# Finding a crystal with the right band gap among crystals that contain arsenic

Which of these 13 crystals that contain arsenic has a band gap of 0.55 eV? We accept anything within 0.06 eV and check candidates one by one with SCAN calculations in VASP 6.6.1. We took the structures as relaxed with PBE and did not relax them again.

Here is the mean atomic mass of each candidate, known before the search starts.

| candidate | mean atomic mass (u) |
|---|---|
| Ga4SbAsP2 (Pmm2) | 67.19 |
| GaInAsP (R3m) | 72.61 |
| In3As2P (P3m1) | 87.55 |
| AlIn5AsPN4 (Cm) | 63.58 |
| SrCo2As2 (I4/mmm) | 71.07 |
| Zn2As2O7 (C2/m) | 35.69 |
| Al2BAs3 (P3m1) | 48.26 |
| AlInSbAs (Pmm2) | 84.62 |
| Al4SbAsP2 (Pmm2) | 45.82 |
| NaAlAsI (Fmmm) | 62.95 |
| In4AsP3 (Cm) | 78.39 |
| Ta5As4 (I4/m) | 133.83 |
| CaGa2As2 (R-3m) | 65.87 |

Earlier results give a useful rule for crystals that contain arsenic: where the mean atomic mass is higher, the band gap is mostly smaller. We let this guide the choice.

Starting with Al4SbAsP2, the band gap is 1.22 eV. The result exceeds the target. The next choice, Ga4SbAsP2, has a higher mean atomic mass of 67.19 u and gives 0.45 eV. Linearly, the last two results point to a mean atomic mass near 64.41 u. The closest candidate still open is AlIn5AsPN4 at 63.58 u, which gives 0.00 eV. AlIn5AsPN4 doesn't follow the rule of thumb, since its result lies further from the target. So there is more to it than the mean atomic mass. With the value below the target, Al2BAs3 is tried next for its lower mean atomic mass of 48.26 u. The result is 0.57 eV. That settles it: this is the crystal we were looking for, found after four runs.